Finding the strain along [100] under uniaxial stress that gives YInN2 (C2/m) a chosen uniaxial stress

Using MACE-MPA-0 in MACE 0.3.16, we look for the strain along [100] under uniaxial stress that brings the uniaxial stress of YInN2 (C2/m) to -5.499 GPa, within 0.500 GPa. The set of allowed settings is limited to -2, -1, +1 and +2 %.

The search begins with a run at +1 %, which gives 2.524 GPa.

At this point the value is too high. It is known that more stretching needs more tensile stress, so the search moves to -1 %. The result there is -2.630 GPa.

From the last two runs, a linear estimate gives about -2.1 %. The run at -2 %, the nearest setting available, yields -5.365 GPa.

That is close enough to -5.499 GPa, and no further runs are needed.